Which of 11 crystals that contain gallium has an elastic constant C11 of 82 GPa, within 10 GPa? Each candidate is calculated in turn. The calculations use PET-OMAD-S+D3(BJ) in UPET. The mean nearest-neighbour distance of every candidate is known from earlier calculations. It is listed below.

```
candidate,structure,mean nearest-neighbour distance (Å)
Ga7Sb2As5,R3m,2.456
AlGa2Sb3,I-4m2,2.619
Y2GaInN4,P-42m,2.071
AlGa3B4P4N4,P-6m2,1.829
GaInAsN,P3m1,2.168
AlGa5As4P2,R3,2.373
Al2Ga5InS8,P3m1,2.337
GaInAs2,P-4m2,2.487
Ga2AsP,P-4m2,2.364
Sc2GaIn2N5,R3m,2.209
GaInSb2,P3m1,2.678
```

The candidates are crystals that contain gallium. For such crystals that contain gallium, earlier results link a larger mean nearest-neighbour distance with a lower elastic constant C11 in most cases. The choice relies on this link.

A first calculation for GaInAsN gives 129 GPa. Too high. The next pick is Sc2GaIn2N5, whose mean nearest-neighbour distance is larger, at 2.209 Å. The result is 361 GPa. For Sc2GaIn2N5, the value went the wrong way. The rule of thumb failed here. The mean nearest-neighbour distance alone does not decide. The search continues. Because the last result is too high, we move to AlGa2Sb3, whose mean nearest-neighbour distance of 2.619 Å is larger. The calculation yields 96 GPa. A straight line through the last two results puts the target at a mean nearest-neighbour distance of about 2.641 Å. Of the remaining candidates, GaInSb2 comes nearest, at 2.678 Å. It gives 77 GPa. This crystal is the one sought. The search ends.